# Finding the thickness of a hydrogen-capped film with (10-11) faces that gives Si (P6_3/mmc) a chosen minimum direct gap

The aim here is to find the thickness of a hydrogen-capped film with (10-11) faces that gives Si (P6_3/mmc) a minimum direct gap of 1.701 eV, within 0.050 eV. All runs use TASK, in VASP. Before these calculations, the structures were relaxed with HSE06. The available runs are limited to 4.4, 7.3, 10.3 and 13.2 Å.

The first run, at 13.2 Å, gives 1.557 eV. Too low a result at the end of the range leaves only one direction open. The first run gave such a result. The next run therefore uses 7.3 Å. It yields 1.964 eV. The target lies between the results at 7.3 Å and 13.2 Å. So the next run is at 10.3 Å, between the two. It gives 1.728 eV. With this, the target is reached. Three runs were needed in total.